### Determination of the biaxial strain in the (001) plane that sets the density of states near the Fermi level of HfVSiGe (Pmm2)

The aim is to find the biaxial strain in the (001) plane at which HfVSiGe (Pmm2) has a density of states near the Fermi level of 0.447 states/eV per atom, within 0.010 states/eV per atom. The density of states near the Fermi level is calculated with r2SCAN in VASP. The geometries had been relaxed with PBEsol before the present calculations. Only the settings 0, +1.2, +2.4 and +3.6 % are accessible to the calculations.

At +1.2 %, the first calculation yields 0.513 states/eV per atom. This is above the target. One run does not show which direction lowers the value, so a second run is made at +3.6 %. It gives 0.418 states/eV per atom. The last two runs define a straight line that meets the target at about +2.9 %. At +2.4 %, the nearest setting available, the result is 0.452 states/eV per atom. The value is within the tolerance. The search ends.